Goal: find among 11 crystals that contain aluminium one with a minimum direct gap of 2.51 eV within 0.20 eV. Candidates are calculated one after another using G0W0@PBE in VASP 6.6.1. Geometry relaxation was done separately, using PBEsol.

The mean atomic mass is already known for every candidate:

| candidate | mean atomic mass (u) |
|---|---|
| Sc2AlGa3PN5 (P3) | 35.6 |
| AlBN2 (Cm) | 16.5 |
| Al2GaInP4 (P3m1) | 45.3 |
| Al2GaSbP2 (Cm) | 51.2 |
| Al3AsP2 (P3m1) | 36.3 |
| Al2AsP (P-4m2) | 40.0 |
| SrZrAl2O6 (P4/mmm) | 32.9 |
| Al2SbP (P3m1) | 51.7 |
| Ba2TaAlO6 (Fm-3m) | 57.9 |
| ScAlGa2N4 (P-42m) | 33.4 |
| SrZrAl2O6 (I-42m) | 32.9 |

Known trend for crystals that contain aluminium: as mean atomic mass rises, minimum direct gap mostly falls. The choice of candidates follows this. The first candidate is Al2GaInP4. Its minimum direct gap comes out as 1.93 eV. Too low. So the next pick has a lower mean atomic mass. Al2AsP, with 40.0 u, gives 2.09 eV. The result is below the target. Al3AsP2 (P3m1) has a lower mean atomic mass (36.3 u) and is tried next. It gives 3.27 eV. No crystal found. Expected mean atomic mass: between 36.3 u and 40.0 u, going by the results and the rule used to guide the search. No candidate left to try lies in that interval. Best result was Al2AsP, with 2.09 eV.